The question for CePd2Si2 (I4/mmm) is at which biaxial strain in the (001) plane its volume per atom reaches 17.05 Å³, within 0.02 Å³. We answer it with PBEsol calculations in the unnamed plane-wave code. The calculations can be done at -2.4, -1.6, -0.8 and 0 % and at no other settings.

The first run, at -1.6 %, gives 16.80 Å³.

Our current value was too low. Physics helps here: stretching a crystal usually gives it more volume. That fixes the side of the next setting, 0 %, and the run there gave 17.06 Å³. The run at 0 %, giving 17.06 Å³, meets the target of 17.05 Å³. It took two runs.